The question: which of 10 films that contain sulfur has an ionisation energy of 5.31 eV, within 0.08 eV? The ionisation energy is calculated with HSE06 in VASP 6.6.1, one candidate at a time. For each candidate, earlier calculations provide the mean nearest-neighbour distance. These values are collected below.

| candidate | crystal structure | film | mean nearest-neighbour distance (Å) |
|---|---|---|---|
| Ga4CdSb4S(11-20) | R3m | 6.4 Å | 2.5615 |
| MgZn3Cd2S6(10-10) | P31m | 5.9 Å | 2.3321 |
| SnS2(110) | I-42d | 8.1 Å | 2.3299 |
| K2S3(100) | Cmc2_1 | 3.6 Å | 2.4488 |
| CdZnS2(110) | I-42d | 6.0 Å | 2.3348 |
| AgPbAsS3(001) | P2_1/c | 3.6 Å | 2.3890 |
| MgS(11-20) | wurtzite | 10.1 Å | 2.3971 |
| RhSbS(001) | P2_13 | 12.0 Å | 2.4034 |
| ZnHgS2(11-20) | R3m | 4.0 Å | 2.3199 |
| Cu2SiSeS2(010) | Imm2 | 5.5 Å | 2.1805 |

For films that contain sulfur, mean nearest-neighbour distance and ionisation energy tend to move in opposite directions. A larger mean nearest-neighbour distance mostly means a lower ionisation energy. This trend steers the search.

First candidate: Ga4CdSb4S(11-20), with an ionisation energy of 5.16 eV.

The result is too low. K2S3(100) has a smaller mean nearest-neighbour distance, namely 2.4488 Å. It comes out at 5.34 eV.

That crystal meets the target of 5.31 eV. The search ends after two runs.